### A search over crystals that contain aluminium for a chosen bulk modulus

Our goal is a crystal with a bulk modulus of 77.18 GPa, within 6.00 GPa, among 13 crystals that contain aluminium. With PET-OMAD-S in UPET 0.3.1, we calculate one candidate at a time until we find one.

Before starting, we gather the mean nearest-neighbour distance of each candidate from earlier calculations in the following table.

```
candidate           mean nearest-neighbour distance (Å)
AlAgSiTe4 (I-4)                                   2.589
ScAlGaIn3N6 (Cm)                                  2.000
Al2Mo (CdI2 type)                                 2.602
Al2GaAs3 (I-4m2)                                  2.457
HgAl2Se4 (I-4)                                    2.441
AlIn2AsN2 (I-4m2)                                 2.146
AlGa4N5 (R3m)                                     1.929
Sc3Al3Ga2N8 (Cmm2)                                1.955
YVAl6 (Cmcm)                                      2.765
Sc8AlInN10 (R-3m)                                 2.214
Li2AlRh (F-43m)                                   2.569
YScAl2N4 (C2/m)                                   2.107
AlGaInP3 (Imm2)                                   2.398
```

We can guide the search with a trend seen in earlier results for crystals that contain aluminium: where the mean nearest-neighbour distance is larger, the bulk modulus is mostly lower.

We begin the search with ScAlGaIn3N6, obtaining a bulk modulus of 148.35 GPa.

Since we are above the target, the next candidate should have a larger mean nearest-neighbour distance. We choose AlGaInP3, whose mean nearest-neighbour distance is 2.398 Å, and get 74.55 GPa.

This matches the target of 77.18 GPa, so the search stops after two runs.